Biaxial strain in the (0001) plane needed for a target band gap in ScGe2SbSe5 (P3m1)

At which biaxial strain in the (0001) plane does the band gap of ScGe2SbSe5 (P3m1) reach 0.73 eV, within 0.02 eV? Calculations with r2SCANh in VASP answer this. The crystal structures were relaxed with rev-vdW-DF2 before these calculations. Values are available at -2.25, -1.5, -0.75 and 0 %. Other settings have no entries.

Run 1 is at 0 %. The result is 1.16 eV. At the end setting of the first run, the value was too high. So the search can only move one way. -0.75 % comes next, with a result of 1.05 eV. Moving further in the same direction, we run at -2.25 %. This gives 0.73 eV. The result is within the tolerance, so no further run is needed.